Using PBE in VASP, we calculate the elastic constant C12 of 13 crystals of space group I-4m2 that contain selenium one after the other until one reaches 20 GPa within 1 GPa.

Previous calculations provide the formation energy of all candidates, and the following table summarizes them.

```
candidate   formation energy (eV/atom)
ScSnSe2I                       -0.8999
Mg5Se3S2                       -1.3130
Zn2HgTe2Se                     -0.4033
Zn5TeSe2S2                     -0.6684
Zn4BeSe5                       -0.7039
Cd2HgSe2S                      -0.4765
Zn3Se2S                        -0.7304
Zn5Te2SeS2                     -0.6038
Hg5Te3Se2                      -0.1681
Be2HgTe2Se                     -0.3143
ZnCd2Se3                       -0.6374
Cd5TeSe4                       -0.5822
Mg3Se2S                        -1.3029
```

The choice of the next candidate follows a trend seen in earlier results for crystals of space group I-4m2 that contain selenium: a higher formation energy mostly comes with a lower elastic constant C12.

1. A first calculation, for Zn2HgTe2Se, returns 22 GPa.
2. Since the result exceeds the target, the next candidate has a higher formation energy. We take Hg5Te3Se2 (-0.1681 eV/atom) and find 20 GPa.

Here the result agrees with the target of 20 GPa, which identifies this crystal as the one sought.